Search for a target band gap among crystals of space group Cm

This entry documents a search among 13 crystals of space group Cm for a band gap of 1.0 eV (tolerance 0.1 eV), evaluating candidates individually with WC in Quantum ESPRESSO. Structural relaxation was carried out separately, with PBEsol, before the properties were computed. The mean atomic mass of each candidate is already known and is listed below.

| candidate | mean atomic mass (u) |
|---|---|
| GaInSbP | 84 |
| Al4B2As5P | 45 |
| Hf3Ta5C5 | 115 |
| VW3Si6Ge2 | 76 |
| LaSb3O8 | 53 |
| LaBi3O8 | 74 |
| Al3Ga2InP6 | 43 |
| Al4Ga2As5P | 54 |
| HfW3Si6Ge2 | 87 |
| Sc2Al3In2N7 | 36 |
| CdPb4SeS4 | 115 |
| GaInBiP | 106 |
| Si7Sn9 | 79 |

In earlier results for crystals of space group Cm, the band gap was mostly smaller when the mean atomic mass was higher. This tendency is used to select among the candidates.

For Si7Sn9, the first crystal calculated, the band gap is 0.0 eV. This result is too low. A crystal with a lower mean atomic mass is therefore next. This is Al3Ga2InP6, with a mean atomic mass of 43 u. It gives 1.3 eV. The straight line through the two most recent results reaches the target at a mean atomic mass of about 51 u. LaSb3O8, whose mean atomic mass of 53 u is nearest, yields 1.5 eV. LaSb3O8 moved the result away from the target, showing that the mean atomic mass is not all that matters. To bring the result down, a crystal with a higher mean atomic mass is chosen, namely LaBi3O8 at 74 u, and it yields 0.8 eV. Too low, so the search moves to a lower mean atomic mass. Al4Ga2As5P, with 54 u, gives 1.0 eV. Al4Ga2As5P gives 1.0 eV, which meets the target of 1.0 eV, after five runs.